### Screening films that contain titanium for a target density of states near the Fermi level

Using PBE in Quantum ESPRESSO, we calculate the density of states near the Fermi level of 13 films that contain titanium one at a time until we find one at 1.280 states/eV per atom, within 0.040 states/eV per atom.

Earlier calculations already give the mean nearest-neighbour distance for every candidate. These values are collected here.

| candidate | crystal structure | film | mean nearest-neighbour distance (Å) |
|---|---|---|---|
| Hf3TiNb2N6(100) | C2/m | 20.0 Å | 2.18 |
| Ti2PtRu2Si(001) | – | 7 Å, Pt at the surface | 2.47 |
| ZrTiSi4(010) | Amm2 | 3.6 Å | 2.43 |
| TiTaV3(110) | – | 8 Å, Ti at the surface | 2.52 |
| Hf2Ti2CN(010) | Cmmm | 7.6 Å | 2.15 |
| Zr3Ti2N5(100) | C2/m | 10.6 Å | 2.12 |
| TiCu2Mo(100) | Pmn2_1 | 6.6 Å | 2.51 |
| TiNbCN(110) | P4/mmm | 4.4 Å | 2.09 |
| TiSi(001) | Pnma | 5.0 Å | 2.47 |
| Ti9SnPb2(0001) | – | 7 Å, Pb at the surface | 2.87 |
| TiBeB(11-20) | P-6m2 | 8.2 Å | 2.01 |
| TiSiGe(010) | Imm2 | 8.7 Å | 2.66 |
| TiTa2W3(100) | P2/m | 11.2 Å | 2.67 |

For films that contain titanium, previous results suggest that the mean nearest-neighbour distance and the density of states near the Fermi level tend to rise together: a larger mean nearest-neighbour distance mostly means a higher density of states near the Fermi level. The search makes use of this.

A first run for Zr3Ti2N5(100) yields 0.450 states/eV per atom. This falls short of the target. A candidate with a larger mean nearest-neighbour distance is needed, and TiTa2W3(100), with a mean nearest-neighbour distance of 2.67 Å, gives 1.171 states/eV per atom. Too low. We therefore moved to a larger mean nearest-neighbour distance and took Ti9SnPb2(0001), with 2.87 Å. It yields 1.306 states/eV per atom. That matches the target of 1.280 states/eV per atom within the tolerance, and the search ends after three runs.